The strain along [010] under uniaxial stress at which MgZnO2 (C2/m) has a maximum zone-centre phonon frequency without LO shift of 585.96 cm⁻¹ (tolerance 0.40 cm⁻¹) is determined from a series of r2SCAN calculations with the unnamed code. Calculations are available only at 0, +1, +2 and +3 %.

At 0 %, the calculation yields 592.61 cm⁻¹.
The value from the first run, taken at the outermost setting, was too high. This left one side of the range open, and +2 % was tried next, with the result 586.18 cm⁻¹.
This satisfies the tolerance for the target value 585.96 cm⁻¹, and the search ends after two runs.